At which strain along [100] under uniaxial stress does the minimum direct gap of W2Mo2Te5S3 (Pm) reach 0.90 eV, within 0.01 eV? We answer this with r2SCAN+D3(BJ) calculations in VASP. We can run calculations at -1.5, -0.75, 0, +0.75 and +1.5 %, and at no other settings.

The search begins at 0 %, with a result of 0.94 eV. The result lies above the target. To learn which way to go, we add a run at +0.75 %, which gives 0.90 eV. The result falls within the tolerance, which completes the search in two runs.